### Which of the crystals of three elements has the required transverse speed of sound

Which of 10 crystals of three elements has a transverse speed of sound of 1.852 km/s, within 0.090 km/s? We calculated the transverse speed of sound for one candidate at a time with PET-MAD-S 1.6 in UPET 0.3.1.

Known values of the mean atomic mass for the candidates are as follows.

\begin{tabular}{lrr}
\hline
candidate & structure & mean atomic mass (u) \\
\hline
HgSnN2 & R3m & 87 \\
Ga3In2P5 & Cm & 59 \\
Hf4C3N & Pm-3m & 96 \\
Al2RhRu & Heusler & 64 \\
KTaO3 & cubic perovskite & 54 \\
Nb12Bi3Sb & Fm-3 & 116 \\
Ti3NbSi4 & Pmmm & 44 \\
Ag2SiSn & Pmn2\_1 & 91 \\
Cu5AuSn6 & C2/m & 102 \\
TiMoN2 & Pnnm & 43 \\
\hline
\end{tabular}

For crystals of three elements, earlier results show that a higher mean atomic mass mostly goes with a lower transverse speed of sound. The choice of candidate follows this. Starting with KTaO3, we obtain 4.105 km/s. The result is above the target, so we moved to Cu5AuSn6, whose mean atomic mass is higher at 102 u. It gives 1.782 km/s. That identifies the crystal sought, and no further candidates are needed.